Tuning the minimum direct gap of Si3C5 (single layer) by biaxial strain in its plane

The aim of this search is to find the biaxial strain in its plane at which the minimum direct gap of Si3C5 (single layer) reaches 0.908 eV, within 0.020 eV. Each setting is checked by a calculation with PBEsol in Quantum ESPRESSO. No runs can be made between the listed settings, which are -1.6, -0.8, 0, +0.8 and +1.6 %.

A first calculation at +0.8 % yields 1.143 eV. Because the result is too high and one run cannot tell which way to go, −0.8 % is tried as a second setting, giving 0.919 eV. This result lies within the tolerance around the target of 0.908 eV, so the search stops here after two runs.